The thickness of a film with (010) faces that brings Al4SbAs3 (Cm) to the wanted ionisation energy

You want to know what thickness of a film with (010) faces brings the ionisation energy of Al4SbAs3 (Cm) to 5.164 eV, give or take 0.020 eV. I find out with PBE in VASP 6.6.1. The available runs cover 4.1, 6.2, 8.3 and 10.4 Å, with nothing in between.

At 8.3 Å, the first run comes out at 5.205 eV.

That is too high, and one run does not tell me which way to go, so I make a second run at 10.4 Å. It gives 5.154 eV. This lies within the tolerance, so I stop the search.